**A search among crystals that contain silver for a given maximum zone-centre phonon frequency without LO shift**

It is asked which of 11 crystals that contain silver has a maximum zone-centre phonon frequency without LO shift of 197.30 cm⁻¹, within 9.00 cm⁻¹. The maximum zone-centre phonon frequency without LO shift is calculated with PET-OMAD-S in UPET for one candidate at a time. The table below lists the known mean atomic mass of each candidate.

| candidate | structure | mean atomic mass (u) |
|---|---|---|
| ZnAgPt2 | P4/mmm | 140.9 |
| La2Al6AgAu | P4mm | 74.5 |
| AlAgGe | half-Heusler | 69.2 |
| AlAg | P2_13 | 67.4 |
| LaAg | CsCl type | 123.4 |
| Al2AgPd | Heusler | 67.1 |
| MgAgPdSn | F-43m | 89.3 |
| Li2AlAg | F-43m | 37.2 |
| MgCuAg | Imma | 65.2 |
| AgPt | P-3m1 | 151.5 |
| Li2AgAu | Heusler | 79.7 |

Earlier results for crystals that contain silver show that those with a higher mean atomic mass mostly have a lower maximum zone-centre phonon frequency without LO shift. This is used to guide the choice of candidates. As the first candidate, LaAg is taken. Its maximum zone-centre phonon frequency without LO shift comes out as 98.69 cm⁻¹. Since the value falls short of the target, a candidate with a lower mean atomic mass is chosen, namely Li2AgAu (79.7 u). The calculation yields 406.93 cm⁻¹. The value is too high. The next candidate is therefore MgAgPdSn, whose mean atomic mass is higher, at 89.3 u, and for which 221.66 cm⁻¹ is obtained. It is expected, on the evidence of the completed runs and of the search rule, that the wanted crystal has a mean atomic mass between 89.3 u and 123.4 u. No untried candidate is found in this interval, so the search ends here. Of the crystals computed, MgAgPdSn came closest, with 221.66 cm⁻¹.